### Picking one of the crystals that contain calcium by its bulk modulus

The task was to find a crystal with a bulk modulus of 145 GPa, within 4 GPa, among 8 crystals that contain calcium. Calculations used MACE-MPA-0 in MACE, one crystal after another.

Earlier work had computed the volume per atom for all candidates. The values follow.

| candidate | volume per atom (Å³) |
|---|---|
| Ca3Cu8 (Im-3m) | 17.32 |
| Ca3BiAs2P (P-6m2) | 35.85 |
| CaTaFe4 (F-43m) | 14.60 |
| CaHfTa2O8 (P2) | 12.74 |
| CaNi2Se4 (spinel) | 22.64 |
| Ca3BiN (Pm-3m) | 23.83 |
| CaTiAl2O6 (P4/mmm) | 9.79 |
| SrCaPI (Pmm2) | 43.13 |

For crystals that contain calcium, earlier data linked volume per atom and bulk modulus. A larger volume per atom mostly came with a lower bulk modulus. That guided which candidate we tried.

We started with Ca3BiN. It gave 51 GPa. This was too low. We picked CaTiAl2O6, with a smaller volume per atom of 9.79 Å³. The result was 187 GPa. From the last two results, a straight line pointed to a volume per atom near 14.13 Å³. We took CaTaFe4, whose volume per atom was 14.60 Å³. It gave 143 GPa. The crystal matched the target. We stopped here.